# Searching crystals that contain germanium for a wanted effective hole mass

To find which of 10 crystals that contain germanium has an effective hole mass of 1.313 mₑ within 0.080 mₑ, we run rSCAN calculations in VASP 6.6.1, one candidate at a time. The table below summarizes what earlier calculations give for the band gap of each candidate.

```
candidate     structure  band gap (eV)
Si3Ge7              R3m          0.688
GeO2           P4_2/mnm          2.292
Si3Ge3N8           R-3m          3.146
HfPtGe     half-Heusler          1.289
TiSi2GeO8          P3m1          4.919
SiGeO4               C2          4.631
Hf2GeSnO8          Cmm2          3.219
ZrGeO4             Cmmm          1.925
Si3Ge5Sn2         I-4m2          0.317
GeO2                R32          4.081
```

For crystals that contain germanium, a larger band gap has mostly gone along with a larger effective hole mass in earlier results. That trend guides which candidate to try. Starting with Si3Ge5Sn2, the calculation gives 0.088 mₑ. The last result is too low, which points to a crystal with a larger band gap. For GeO2 (P4_2/mnm), with 2.292 eV, we get 1.314 mₑ. That settles it: this is the crystal the search set out to find.